This study searches for the biaxial strain in the (001) plane that brings the density of Co9Cu5 (Amm2) to 8.721 g/cm³, to within 0.010 g/cm³, using SevenNet-0 calculations in SevenNet. Runs can be performed at 0, +1.2, +2.4 and +3.6 %, and at no settings in between.

At 0 %, the first calculation gives a value of 9.004 g/cm³.

At this point the result is too high. It is known that stretching a crystal usually lowers its density. This points the search toward +2.4 %, where the value is 8.809 g/cm³.

A linear estimate from the last two results places the target near +3.5 %, so the next run is at +3.6 %, the closest available setting. It yields 8.714 g/cm³.

The value is close enough to the target, and the search ends after three runs.